# Matching a target linear thermal expansion coefficient at 300 K across crystals that contain silicon

Among 13 crystals that contain silicon, we look for one with a linear thermal expansion coefficient at 300 K of 1.77 ×10⁻⁶/K within 0.40 ×10⁻⁶/K. PBEsol calculations in Quantum ESPRESSO 7.5 handle one candidate after the other.

Each candidate already has a shear modulus from earlier calculations. The table collects these values.

```json
[
  {"candidate": "LaIr2Si2", "structure": "I4/mmm", "shear modulus (GPa)": 107.33},
  {"candidate": "SrSi2", "structure": "I4_1/amd", "shear modulus (GPa)": 41.35},
  {"candidate": "MgSiAsP", "structure": "I2_12_12_1", "shear modulus (GPa)": 29.29},
  {"candidate": "Ba2SrAl3Si3H3", "structure": "R3", "shear modulus (GPa)": 41.52},
  {"candidate": "RuSiO4", "structure": "I4_1md", "shear modulus (GPa)": 150.61},
  {"candidate": "SiC7", "structure": "P-43m", "shear modulus (GPa)": 343.38},
  {"candidate": "CaAl2Si2", "structure": "P-3m1", "shear modulus (GPa)": 41.37},
  {"candidate": "Si3GeO8", "structure": "Cmmm", "shear modulus (GPa)": 187.04},
  {"candidate": "TiSiSe", "structure": "P4/nmm", "shear modulus (GPa)": 92.73},
  {"candidate": "ZrSiO", "structure": "P4/nmm", "shear modulus (GPa)": 121.14},
  {"candidate": "Mo6SiGe", "structure": "Pm-3", "shear modulus (GPa)": 134.77},
  {"candidate": "CaSi2", "structure": "I4_1/amd", "shear modulus (GPa)": 34.75},
  {"candidate": "NiIr3Si8", "structure": "Pm-3m", "shear modulus (GPa)": 46.80}
]
```

For crystals that contain silicon, earlier results link a higher shear modulus to a smaller linear thermal expansion coefficient at 300 K in most cases, and the choice of the next candidate follows this trend.

The search begins with CaAl2Si2, which gives 11.04 ×10⁻⁶/K. That is too high, so the next candidate has a higher shear modulus: Si3GeO8, at 187.04 GPa. It gives 4.58 ×10⁻⁶/K. The result exceeds the target. We pick SiC7, with a higher shear modulus of 343.38 GPa, and obtain 1.76 ×10⁻⁶/K. This crystal reaches the target of 1.77 ×10⁻⁶/K within the tolerance, and the search stops.